# Screening crystals of space group P4/mmm that contain tungsten for a target mean nearest-neighbour distance

The goal is to find, among 11 crystals of space group P4/mmm that contain tungsten, a crystal with a mean nearest-neighbour distance of 2.6585 Å. A deviation of 0.0200 Å is accepted. The mean nearest-neighbour distance of each candidate is computed separately with SevenNet-0 in SevenNet. The known mean atomic mass of each candidate is given in the following table.

```json
[
  {"candidate": "HfWO4", "mean atomic mass (u)": 71},
  {"candidate": "TaCo6W", "mean atomic mass (u)": 90},
  {"candidate": "Sr2CeWS6", "mean atomic mass (u)": 69},
  {"candidate": "CeWPb2S6", "mean atomic mass (u)": 93},
  {"candidate": "TaW", "mean atomic mass (u)": 182},
  {"candidate": "NiPt2W", "mean atomic mass (u)": 158},
  {"candidate": "Na2TiWO6", "mean atomic mass (u)": 37},
  {"candidate": "VWSi2Ge2", "mean atomic mass (u)": 73},
  {"candidate": "Ta3WMo2", "mean atomic mass (u)": 153},
  {"candidate": "NiW", "mean atomic mass (u)": 121},
  {"candidate": "Ni2W3", "mean atomic mass (u)": 134}
]
```

Within crystals of space group P4/mmm that contain tungsten, the mean atomic masses and mean nearest-neighbour distances from earlier results mostly rise together. A higher mean atomic mass thus points to a larger mean nearest-neighbour distance. This guides which candidate is tried next.

The search begins with Ta3WMo2, which gives a mean nearest-neighbour distance of 2.8035 Å. The value is above the target. The next candidate needs a lower mean atomic mass. NiW has 121 u and gives 2.6463 Å. This crystal fulfils the target of 2.6585 Å. The search is complete.